## Screening films that contain nickel for a chosen surface energy

In this exercise, the surface energy of 12 films that contain nickel is calculated candidate by candidate with PBE in SIESTA 5.4.2, until one is found at 1.5 J/m² within 0.1 J/m². For each candidate, the mean nearest-neighbour distance has already been calculated. The table gives these values.

| candidate | crystal structure | film | mean nearest-neighbour distance (Å) |
|---|---|---|---|
| Ni2SiGe(001) | P2_1/m | 17.3 Å | 2.3255 |
| SrNi2As2(101) | I4/mmm | 7.7 Å | 2.4899 |
| NiPtSiGe(010) | P2_1/m | 5.4 Å | 2.3429 |
| NiPdSi2(010) | Pmn2_1 | 5.4 Å | 2.3667 |
| FeNi(11-20) | WC type | 3.7 Å | 2.4109 |
| NiAuSn2(11-20) | P-3m1 | 10.4 Å | 2.6320 |
| NiSi2(111) | fluorite | 12.6 Å | 2.3466 |
| NiCu(110) | P4/mmm | 7.0 Å | 2.4586 |
| In2Ni3Bi2(010) | C2/m | 10.4 Å | 2.6286 |
| Ni2AuSn(110) | Heusler | 4.4 Å | 2.6218 |
| Ni3Sn2Sb2(110) | C2/m | 7.7 Å | 2.5707 |
| HfNi2Si2(100) | I4/mmm | 3.7 Å | 2.3472 |

Earlier results for films that contain nickel show that those with a larger mean nearest-neighbour distance mostly have a lower surface energy. This guides the choice of the next candidate.

The search starts at SrNi2As2(101), whose calculated surface energy is 0.8 J/m². Too low a value calls for a smaller mean nearest-neighbour distance. The next candidate is NiSi2(111), at 2.3466 Å, and it yields 1.1 J/m². The result falls short of the target. We therefore turn to Ni2SiGe(001), whose mean nearest-neighbour distance is smaller at 2.3255 Å, and obtain 1.4 J/m². This meets the requirement, and the search is complete after three runs.